### Which of the crystals of three elements reaches the wanted minimum direct gap

Among 12 crystals of three elements, the one with a minimum direct gap of 3.717 eV, within 0.100 eV, was sought by calculating one candidate after another with r2SCAN in VASP 6.6.1. The geometries were taken from an earlier relaxation with PBE+D3(BJ).

Each candidate's mean atomic mass, available before the search, appears in the table below.

| candidate | mean atomic mass (u) |
|---|---|
| BiSb3Te6 (R3m) | 133.99 |
| W3MoS8 (Imm2) | 75.33 |
| HfSeS (P3m1) | 96.51 |
| BiTeCl (P6_3mc) | 124.01 |
| TiH2Br2 (Cmmm) | 41.94 |
| InB5N6 (P-62m) | 21.08 |
| SnSeS (C2/m) | 76.58 |
| ZrSnS4 (P-3m1) | 56.36 |
| GaInSe2 (P-3m1) | 85.62 |
| Mo4Se3S5 (P3m1) | 65.08 |
| ZrSeS (P-3m1) | 67.42 |
| AsHO3 (R-3) | 24.79 |

Since earlier results for crystals of three elements mostly pair a higher mean atomic mass with a smaller minimum direct gap, candidates were chosen with this in mind. BiTeCl is taken first, and its minimum direct gap comes to 1.484 eV. To raise the value, the search moves to a lower mean atomic mass and takes TiH2Br2 (41.94 u), which gives 1.075 eV. Contrary to the rule of thumb, TiH2Br2 takes the value further from the target, which shows that the mean atomic mass does not decide everything, and the search continues. As the result falls short of the target, InB5N6, with a lower mean atomic mass of 21.08 u, is calculated next and gives 3.697 eV. The value is close enough to 3.717 eV to identify this crystal as the one sought, after three runs.